We look among 8 films with (010) faces that contain phosphorus for one with an ionisation energy of 5.30 eV, within 0.01 eV. Each candidate is calculated separately with PBEsol in GPAW 26.7.0. The crystal structures had been relaxed with PBE before these calculations.

Before starting, it helps to collect what earlier calculations tell us about the band gap of each candidate:

| candidate | crystal structure | film | band gap (eV) |
|---|---|---|---|
| AlGaInP3(010) | Imm2 | 4.0 Å | 1.7 |
| Al2GaInP4(010) | Cm | 9.9 Å | 1.1 |
| AlGa3AsP3(010) | Cm | 5.9 Å | 0.4 |
| Al2AsP(010) | Cm | 17.9 Å | 1.0 |
| AlGa2InP4(010) | Cm | 4.0 Å | 2.0 |
| Ga3Sb2P(010) | Imm2 | 19.0 Å | 0.2 |
| AlGa2As2P(010) | Imm2 | 8.0 Å | 1.1 |
| Al2GaAsP2(010) | Imm2 | 5.9 Å | 0.3 |

Among films with (010) faces that contain phosphorus, a larger band gap has so far mostly gone with a higher ionisation energy. This guides the choice of the next candidate.

For Al2AsP(010), the first crystal we calculate, the ionisation energy is 5.51 eV. The value exceeds the target. Next is Al2GaAsP2(010), with a smaller band gap, namely 0.3 eV. The calculation gives 5.30 eV. So this is the crystal we were looking for.